Candidates from crystals of space group P4/mmm with a prescribed density

Which of 9 crystals of space group P4/mmm has a density of 8.3 g/cm³ within 0.2 g/cm³? To answer this, candidates were calculated one after another using r2SCAN as implemented in GPAW.

The table below lists the candidates together with their mean atomic mass, which is known in advance.

| candidate | mean atomic mass (u) |
|---|---|
| K2AlF5 | 25.02 |
| KN3 | 20.28 |
| Al4CuAg | 46.56 |
| ZrTiN2 | 41.78 |
| CsN3 | 43.73 |
| RbN3 | 31.87 |
| CsHg4As3 | 145.00 |
| Ca2ZrTiO6 | 31.52 |
| HfNbRu4Si4 | 78.80 |

The choice of the next candidate draws on earlier results for crystals of space group P4/mmm, in which a higher mean atomic mass was mostly accompanied by a higher density. The first calculation, for RbN3, yields a density of 2.7 g/cm³. This is too low, so a crystal with a higher mean atomic mass was chosen next: CsHg4As3, with a mean atomic mass of 145.00 u. It gives 8.4 g/cm³. This crystal meets the requirement, and no further candidates were examined.